# Sulfur-doped crystals: screening by substitution energy

Search among 12 sulfur-doped crystals for one with a substitution energy of 3.27 eV, with a tolerance of 0.30 eV. The substitution energy of each candidate is calculated in turn, with r2SCAN+D3(BJ)-ATM in the unnamed plane-wave code.

Known distances to the site's neighbours of the candidates, taken from earlier calculations:

```
candidate   crystal structure                     defect  mean distance to neighbours (Å)
HfB2                   P6/mmm  S-doped, cell of 54 atoms                            1.983
ZrSiO4                 I4_1/a  S-doped, cell of 24 atoms                            2.159
Ba2LaTaO6                 R-3  S-doped, cell of 30 atoms                            2.546
In3P2N                   P3m1  S-doped, cell of 24 atoms                            2.675
ZnCu2SiTe4              I-42m  S-doped, cell of 32 atoms                            2.313
Bi2Se3                   R-3m  S-doped, cell of 35 atoms                            3.024
Ca2Ta2O7                Fd-3m  S-doped, cell of 44 atoms                            2.333
Sr3V2O8                  R-3m  S-doped, cell of 52 atoms                            2.136
Zr3CN                     R3c  S-doped, cell of 30 atoms                            2.470
AlAgO2                 Pna2_1  S-doped, cell of 32 atoms                            2.240
Sb2TeSe2                  R3m  S-doped, cell of 35 atoms                            2.950
Ba2MgP2                  Ibam  S-doped, cell of 30 atoms                            2.608
```

Within sulfur-doped crystals, earlier results mostly pair a larger distance to the site's neighbours with a lower substitution energy. The selection follows this.

Starting with S-doped ZnCu2SiTe4, the result is -0.64 eV. Below target, so the next pick is S-doped Sr3V2O8, whose distance to the site's neighbours, 2.136 Å, is smaller. Result: 3.11 eV. Found it. This crystal meets the tolerance after two runs.